**Nb2W3 (Fmmm): finding the right biaxial strain in the (001) plane for a target density**

At which biaxial strain in the (001) plane does the density of Nb2W3 (Fmmm) come to 15.24 g/cm³, give or take 0.05 g/cm³? We answer this with PBEsol runs in VASP. The available settings are limited to -3, -1.5, 0, +1.5 and +3 %, and the answer must be sought among these.

At +3 % the first run comes out at 14.60 g/cm³.

The value so far is too low. Since stretching a crystal usually lowers its density, the next run uses +1.5 %, which gives 14.81 g/cm³.

Going by a linear estimate, about -1.6 %. The nearest setting is -1.5 %, giving 15.27 g/cm³.

That matches 15.24 g/cm³ within the tolerance. Search finished.

Here are all the runs from above, in the order they were made:

| strain (%) | density (g/cm³) |
|---|---|
| 3 | 14.60 |
| 1.5 | 14.81 |
| -1.5 | 15.27 |